**Selecting from crystals of three elements by their elastic constant C11**

Which of 8 crystals of three elements has an elastic constant C11 of 137 GPa, within 10 GPa? We calculate the elastic constant C11 for one candidate at a time with HSE06 in the unnamed code.

The following table summarises what earlier calculations tell us about the volume per atom of each candidate.

| candidate | structure | volume per atom (Å³) |
|---|---|---|
| La2CuAu | P4/mmm | 26.1 |
| Nb6CN2 | P-31m | 13.4 |
| NbCo2Rh | P4/mmm | 12.5 |
| LiCo2Si | Heusler | 9.7 |
| Ca2Ti2O5 | P4/mmm | 12.0 |
| Nb2AlN | R-3m | 14.0 |
| Al3Ni2Ru | P4/mmm | 12.3 |
| InNiSn | half-Heusler | 19.5 |

Previous results for crystals of three elements point to a simple trend, in which those with a larger volume per atom mostly have a lower elastic constant C11. The choice of candidates follows this trend.

We start with Nb6CN2, which gives 456 GPa. The result is above the target, so we pick a crystal with a larger volume per atom. La2CuAu, at 26.1 Å³, gives 97 GPa. To bring the result up, we choose InNiSn, whose volume per atom is smaller at 19.5 Å³. The calculation gives 160 GPa. No untried candidate has a volume per atom between 19.5 Å³ and 26.1 Å³, which is where the results so far and the search rule place the wanted crystal. The search therefore closes here, after three runs, with InNiSn's 160 GPa as the closest result.